The question is at which thickness of a film with (0001) faces the band gap of SiO2 (P3_221) reaches 5.720 eV, within 0.010 eV. We answer it with HSE06@PBE calculations in GPAW. Before these calculations, the crystal structures had already been relaxed with PBEsol. Runs exist for 5.4, 9.1, 12.7 and 16.3 Å. Those are the only settings we can pick from.

At 5.4 Å, the first calculation comes out at 5.437 eV. So the opening run was at the edge of the range, and it gave too low a value. There is no room to go further out, which means every remaining candidate is on one side. We take 9.1 Å next and get 5.652 eV. The last step helped but didn't get us there, so we push on to 16.3 Å, which gives 5.759 eV. The runs at 9.1 Å and 16.3 Å lie on either side of the target. A setting in between, 12.7 Å, gives 5.722 eV. Since this is within the tolerance of the target value, there is no need for another run.